Data on crystals of three elements: selection by minimum optical phonon frequency

Sought: a crystal among 11 crystals of three elements whose minimum optical phonon frequency is 171.60 cm⁻¹, within 2.00 cm⁻¹. The minimum optical phonon frequency is obtained with PET-OMAD-S+D3(BJ) in UPET, for one candidate at a time.

The following table lists the candidates together with their volume per atom, taken from earlier calculations.

```
candidate,structure,volume per atom (Å³)
SrNiO3,P6_3mc,11.450
TaVO5,Pmn2_1,12.721
GaAlN2,R3m,10.745
MgZnSe2,P3m1,23.437
In2AsP,R3m,25.992
Al5As2P3,I-4m2,20.838
Al2PN,P3m1,14.568
Mg4CdS5,I-4m2,22.291
HfSi7C8,Pm,10.802
InPS4,I-4,22.106
YScCl6,R3,26.007
```

Among crystals of three elements, a larger volume per atom has mostly been found together with a lower minimum optical phonon frequency in earlier results, and the selection was guided accordingly.

1. For the first candidate, MgZnSe2, a value of 42.38 cm⁻¹ is found.
2. With the result too low, GaAlN2 is taken next, as its volume per atom of 10.745 Å³ is smaller. It gives 171.88 cm⁻¹.

The target of 171.60 cm⁻¹ is matched within the tolerance by this crystal, and the search was closed after two runs.